A screen of crystals of space group I4mm for a chosen density of states at the Fermi level

The question was which of 10 crystals of space group I4mm had a density of states at the Fermi level of 0.29 states/eV per atom, within 0.02 states/eV per atom. We calculated the density of states at the Fermi level one candidate at a time, with PBE in the unnamed plane-wave code.

Each candidate had a volume per atom from previous calculations. These values are listed below.

| candidate | volume per atom (Å³) |
|---|---|
| BaCaRuO4 | 14.1 |
| MgCdSn2PbS5 | 23.5 |
| VSiGe | 13.8 |
| CdHgSn2PbS5 | 24.1 |
| ZnCdSn2PbS5 | 23.4 |
| WSiGe | 14.5 |
| TaSiGe | 15.6 |
| SrCaRuO4 | 13.3 |
| MoSiGe | 14.5 |
| Fe2Co2Ni | 11.3 |

The choice followed earlier results for crystals of space group I4mm. In these, the density of states at the Fermi level was mostly lower where the volume per atom was larger. First came VSiGe. Its density of states at the Fermi level was 0.43 states/eV per atom. Above the target. A crystal with a larger volume per atom was needed. We took TaSiGe (15.6 Å³), which gave 0.28 states/eV per atom. This was the crystal we were looking for. The search stopped.